## Finding the biaxial strain in the (100) plane at which ZnCdSi2As4 (I-4) attains a chosen minimum direct gap

This section concerns the biaxial strain in the (100) plane needed for the minimum direct gap of ZnCdSi2As4 (I-4) to reach 1.70 eV, within a tolerance of 0.01 eV. I ran HSE06 calculations in the unnamed plane-wave code at successive settings. Calculations can be carried out only at the following settings: -1, 0, +1 and +2 %.

I began at 0 % and obtained 1.66 eV. The result is too low, but one point cannot show the direction of change, so I added a run at -1 %. This gave 1.71 eV. This lies within the tolerance around the target of 1.70 eV, so I ended the search after two runs.